We look for a crystal with an energy of the first bright exciton of 4.9 eV within 0.1 eV among 8 crystals of three elements. Each candidate gets its own HSE06+BSE calculation in VASP 6.6.1. All structures were relaxed with PBEsol before these calculations.

The candidates and their known mean atomic masses:

```
candidate  structure  mean atomic mass (u)
MgNb2O6         C2/m                  34.0
MgTa2O6         C2/m                  53.6
Mg2GeO4        I-42d                  26.5
HfTiO4        P2_1/m                  48.4
KTaO3            R-3                  53.6
ZrHfO4        P2_1/m                  55.6
LiTaO3           R3c                  47.2
MgV2O6          C2/m                  24.7
```

We let earlier results guide the choice: for crystals of three elements, the energy of the first bright exciton is mostly higher where the mean atomic mass is higher. A first calculation for ZrHfO4 yields 5.2 eV. Too high, so we turn to a lower mean atomic mass and pick HfTiO4 (48.4 u). The result is 4.1 eV. The value lies below the target, so the next candidate has a higher mean atomic mass: MgTa2O6 at 53.6 u, giving 4.9 eV. With this the target 4.9 eV is reached, and this crystal is our answer. The search uses three runs.